Target: a band gap of 0.92 eV, within 0.10 eV. Candidates: 10 crystals that contain indium. Method: PBEsol0 in the unnamed code, one candidate per run. All calculations used geometries relaxed beforehand with PBE. The following table lists the candidates with their mean atomic masses, which are known beforehand.

| candidate | mean atomic mass (u) |
|---|---|
| In3AsP2 (I-4m2) | 80 |
| In5As3P2 (Imm2) | 86 |
| Ga3InN4 (Amm2) | 48 |
| In2MoO6 (P4_2/mnm) | 47 |
| Al3InN4 (Pm) | 31 |
| Sc5InN6 (P2/m) | 35 |
| ScAl2InO6 (P2_1/c) | 31 |
| Sc4InN5 (C2/m) | 36 |
| InAs (zinc blende) | 95 |
| Sc3InN4 (Pmm2) | 38 |

Earlier results for crystals that contain indium show that those with a higher mean atomic mass mostly have a smaller band gap. This guides the choice of candidates. First run: Sc3InN4, with a band gap of 3.00 eV. Above target. Next is In3AsP2, with a higher mean atomic mass (80 u). Result: 1.25 eV. Fitting a straight line to the last two points, the target corresponds to a mean atomic mass near 88 u. In5As3P2, at 86 u, is the nearest candidate left and yields 0.93 eV. With this result the target of 0.92 eV is met. This is the crystal sought.